Our question: at what biaxial strain in the (001) plane does the volume per atom of Zn2SiGeN4 (P2_1) reach 10.643 Å³, within 0.010 Å³? We answer it with LDA calculations in VASP. Runs are possible at -0.5, 0, +0.5 and +1 %, and at no other setting.

The first run is at +0.5 %. It gives 10.603 Å³.

So far the value is too low. Since stretching a crystal usually gives it more volume, the search moves to +1 %. That run gives 10.673 Å³. None of the settings gives a result within the tolerance. The target of 10.643 Å³ is bracketed by the neighbours +0.5 % and +1 %. Of these, +1 % comes closest, with 10.673 Å³. If we join the two results by a straight line, the target sits at about +0.79 %.